This entry searches 10 films with (110) faces for one with a surface energy of 1.748 J/m², allowing 0.070 J/m². I calculate candidates in turn with PBE, using SIESTA.

Below, the candidates are listed with their mean nearest-neighbour distance, taken from earlier calculations.

```
candidate     crystal structure    film  mean nearest-neighbour distance (Å)
InBi(110)           zinc blende  14.5 Å                                2.965
WMoN(110)                I4_1md   6.0 Å                                2.015
Ni2SiGe(110)               Pmm2   4.6 Å                                2.359
MgRh(110)             CsCl type  11.0 Å                                2.685
Na2Se(110)         antifluorite  19.4 Å                                2.933
In(110)                     fcc  10.1 Å                                3.245
GaCuSe2(110)              I-42d   4.0 Å                                2.400
SrCaPBr(110)             P4/mmm   6.1 Å                                2.973
Al(110)                     fcc   8.5 Å                                2.822
NiCu(110)                P4/mmm   7.0 Å                                2.459
```

The choice is guided by earlier results for films with (110) faces. In these, crystals with a larger mean nearest-neighbour distance mostly have a lower surface energy.

The first candidate is InBi(110), and its surface energy comes out as 0.286 J/m². Too low, so I pick Ni2SiGe(110), whose mean nearest-neighbour distance is smaller at 2.359 Å. Its result is 0.975 J/m². The result is below the target. I turn to a crystal with a smaller mean nearest-neighbour distance, WMoN(110) (2.015 Å), which gives 2.821 J/m². Summary after three runs: the search found no crystal. With 1.748 J/m² as the target, the search rule and the results in hand place the wanted mean nearest-neighbour distance between 2.015 Å and 2.359 Å, and no remaining candidate has a value there. The closest result was 0.975 J/m², for Ni2SiGe(110).